Finding the biaxial strain in the (100) plane that gives SiGe7 (Pmm2) a chosen in-plane stress

Runs with PBEsol in GPAW 26.7.0 are used to find the biaxial strain in the (100) plane that brings the in-plane stress of SiGe7 (Pmm2) to -2.4 GPa, within 0.5 GPa. The choice is limited to -3, -1.5, +1.5 and +3 %, since runs are possible only there.

The search starts at +1.5 %, which gives 2.3 GPa. The value so far is too high. Since more stretching needs more tensile stress, the next setting is -1.5 %, which gives -2.6 GPa. This meets the target of -2.4 GPa within the tolerance after two runs.